The target is a strain normal to the plane of −0.5 % for MgGeN2 (P3m1), within 0.1 %. We calculate with MACE-MPA-0 in MACE 0.3.16 to locate the biaxial strain in the (0001) plane that gives it. Runs are available at -2, -1, +1 and +2 % and at no other setting.

Our first run uses −1 % and returns 0.5 %.
With the value too high, the study turns to the side that the physics favours, because a crystal that is stretched in a plane usually gets thinner across it. It runs +2 % and obtains −1.1 %.
The linear estimate from the last two runs points to about +0.9 %, so we run at +1 %, the closest available setting. It yields −0.5 %.
That meets the target of −0.5 % within the tolerance, and the search stops after three runs.